## A crystal with a set formation energy, sought among crystals of three elements

Which of 12 crystals of three elements has a formation energy of -2.10 eV/atom, to within 0.10 eV/atom? To answer this, the formation energy is calculated for one candidate at a time, with SevenNet-l3i5 in SevenNet 0.13.0.

Previous calculations provide the mean nearest-neighbour distance of each candidate, and the table below gathers them together.

```json
[
  {"candidate": "Al3InN4 (P3m1)", "mean nearest-neighbour distance (Å)": 1.926},
  {"candidate": "Hf2NbN3 (Immm)", "mean nearest-neighbour distance (Å)": 2.236},
  {"candidate": "PtIrSi2 (P2_1/m)", "mean nearest-neighbour distance (Å)": 2.407},
  {"candidate": "GaAlSb2 (R3m)", "mean nearest-neighbour distance (Å)": 2.683},
  {"candidate": "Zr2TiO6 (I4/mmm)", "mean nearest-neighbour distance (Å)": 2.177},
  {"candidate": "GaTlSb2 (P-4m2)", "mean nearest-neighbour distance (Å)": 2.772},
  {"candidate": "SnSiO4 (C222_1)", "mean nearest-neighbour distance (Å)": 1.693},
  {"candidate": "GaInN2 (Pmc2_1)", "mean nearest-neighbour distance (Å)": 2.024},
  {"candidate": "YNi4B (P6/mmm)", "mean nearest-neighbour distance (Å)": 2.252},
  {"candidate": "Ce3ZrO8 (Pm-3m)", "mean nearest-neighbour distance (Å)": 2.293},
  {"candidate": "Sc3AlC (Pm-3m)", "mean nearest-neighbour distance (Å)": 2.443},
  {"candidate": "GaMo4Se8 (F-43m)", "mean nearest-neighbour distance (Å)": 2.469}
]
```

The choice is guided by earlier results for crystals of three elements, in which those with a larger mean nearest-neighbour distance mostly have a higher formation energy as well. The search begins with PtIrSi2, for which the calculation gives -0.69 eV/atom. Since the value exceeds the target, the next candidate should have a smaller mean nearest-neighbour distance. This is GaInN2, at 2.024 Å, which yields -0.20 eV/atom. With GaInN2 the value moved in the wrong direction, which shows that mean nearest-neighbour distance does not decide everything. The search continues. As the result lies above the target, the next choice is SnSiO4, with a smaller mean nearest-neighbour distance of 1.693 Å. It gives -2.04 eV/atom. This meets the target: SnSiO4 gives -2.04 eV/atom, found after three runs.